**Screening crystals of three elements by volume per atom**

Which of these 13 crystals of three elements has a volume per atom of 36.3 Å³, to within 0.9 Å³? We find out by calculating candidates one after another with r2SCAN in the unnamed plane-wave code.

The table gives the mean atomic mass of each candidate, which is known in advance.

```
candidate                   mean atomic mass (u)
Hf2TiC3 (Cmmm)                              73.5
CsPbCl3 (cubic perovskite)                  89.3
ZrSiO4 (I4_1/a)                             30.6
B2PN (Pmn2_1)                               16.7
HgPb3S4 (P-43m)                            118.8
MoTeS (R3m)                                 85.2
Zr2HfN3 (P2_1/m)                            67.2
TiNbSi2 (Immm)                              49.2
Ca3SnO (Pm-3m)                              51.0
TiNiSi2 (Pmn2_1)                            40.7
AlMoN2 (P3m1)                               37.7
Al2CuAg (Heusler)                           56.3
InNi2Ag (F-43m)                             85.0
```

Within crystals of three elements, the volume per atom is mostly larger when the mean atomic mass is higher, based on earlier results. We lean on that here. Our first run is on InNi2Ag, which gives 14.5 Å³. That is too low, so we move to a crystal with a higher mean atomic mass: CsPbCl3, at 89.3 u. It gives 36.6 Å³. This is the crystal we were looking for, so the search stops after two runs.